To find which of 11 crystals of space group I4/mmm that contain oxygen has a band gap of 1.86 eV within 0.07 eV, calculations with LDA in VASP were carried out candidate by candidate. For each candidate, the formation energy is known from previous calculations and is shown in the table below.

\begin{tabular}{lr}
\hline
candidate & formation energy (eV/atom) \\
\hline
Sr2CuO4 & -2.202 \\
La2Ti3Ag2O10 & -3.025 \\
SrCaTi4Sn2O12 & -3.075 \\
Sr2LiLaTi4O12 & -3.497 \\
Sc2SeO2 & -3.197 \\
Bi2TeO2 & -1.138 \\
Ba3Fe2O6 & -2.357 \\
Sr2Cu3Cl2O4 & -1.789 \\
SrCaTi4Pb2O12 & -3.118 \\
Bi2SeO2 & -1.218 \\
SrLi2Nb2O7 & -2.960 \\
\hline
\end{tabular}

In the search, use was made of the tendency, seen in earlier results for crystals of space group I4/mmm that contain oxygen, of a higher formation energy to go mostly with a smaller band gap.

First, Sr2Cu3Cl2O4 was calculated, yielding a band gap of 0.00 eV. This result is too low, so a candidate with a lower formation energy was taken next: Sr2LiLaTi4O12, with a formation energy of -3.497 eV/atom. It gave 1.87 eV. The search was accordingly concluded, this crystal being the one that was looked for.